# Screening crystals that contain tellurium for a chosen value of shear modulus

The question is which of 16 crystals that contain tellurium has a shear modulus of 19 GPa to within 4 GPa. The shear modulus is obtained candidate by candidate from MACE-MPA-0 calculations in MACE.

We begin from the volumes per atom obtained in earlier calculations, shown for each candidate in the table that follows.

| candidate | volume per atom (Å³) |
|---|---|
| In2Ag2Te3Se (Fmm2) | 33.5 |
| LiAgTe (half-Heusler) | 24.3 |
| Cd2Sn2Te3Se (P4/mmm) | 29.4 |
| ZnBe3Te2S2 (R3m) | 20.3 |
| Li3TaTe2Se2 (Cc) | 34.0 |
| Mg2Zn2TeS3 (Amm2) | 24.1 |
| Mg3CdTe3S (Pmm2) | 32.0 |
| WMoTe2O12 (P4/mmm) | 14.1 |
| BaTeO4 (I4_1/a) | 18.0 |
| SrPtTeO6 (P312) | 14.8 |
| InTe (Pnnm) | 33.9 |
| TiCdTeO2 (P4/mmm) | 18.0 |
| SrCaTeS (R3m) | 30.2 |
| Ni2PtTeO6 (R3) | 11.8 |
| MoTeO6 (P4/mmm) | 14.1 |
| Mn2TeSe (P-6m2) | 21.8 |

Among crystals that contain tellurium, a larger volume per atom has mostly gone together with a lower shear modulus in earlier results. This trend, which we apply only within crystals that contain tellurium, guides our choice.

LiAgTe is calculated first, and its shear modulus is 13 GPa. As this falls short, the next choice is Mn2TeSe, whose volume per atom of 21.8 Å³ is smaller, and its result is 24 GPa. A straight line through the last two results puts the target at a volume per atom of about 22.9 Å³. Of the candidates left, Mg2Zn2TeS3 comes nearest with 24.1 Å³, and it gives 19 GPa. The search is thus finished after three runs, since this crystal is the one we set out to find.